**Adjusting the pressure to bring KTaO3 (cubic perovskite) to a target band gap**

The task is to find the pressure for which the band gap of KTaO3 (cubic perovskite) equals 2.21 eV, allowing 0.01 eV. Runs are done with LDA in GPAW. Calculations are limited to the settings 0, 5, 10, 15 and 20 GPa.

At 0 GPa the result is 2.10 eV. A value below the target at the end of the range leaves only one direction open. The run with 10 GPa comes next and gives 2.18 eV. A straight line through the last two runs reaches the target at about 13.7 GPa. Nearest available setting is 15 GPa, which gives 2.21 eV. This is close enough to 2.21 eV, so the search ends here, after three runs.